Goal: a minimum direct gap of 1.073 eV for Al2GaSb2As (Imm2), within 0.010 eV, by adjusting the pressure. Calculations: r2SCAN, VASP 6.6.1. Runs are possible at 0, 1.5, 3, 4.5 and 6 GPa and at no other settings.

First run: 0 GPa, result 0.924 eV.

Since the starting setting was already an extreme one and the result was too low, I could only move in one direction. The next run, with 3 GPa, gives 1.077 eV.

This lies within the tolerance, which ends the search after two runs.

Interpolated between runs, 1.073 eV falls at roughly 2.92 GPa.